Finding the biaxial strain in the (001) plane that gives Ba2TiSnO6 (P4/mmm) a chosen volume per atom

The task here is to find the biaxial strain in the (001) plane that brings the volume per atom of Ba2TiSnO6 (P4/mmm) to 13.63 Å³, with a tolerance of 0.03 Å³. The answer comes from calculations with rigid-ion Morse using LAMMPS. Calculations are available only at the following settings: -1.2, 0, +1.2 and +2.4 %.

A first run at 0 % yields 13.44 Å³.
The value so far is too low. Since stretching a crystal usually gives it more volume, the next setting should lie on the side this indicates, so we try +1.2 %. It gives 13.62 Å³.
The search therefore ends after two runs, since the result is within the tolerance.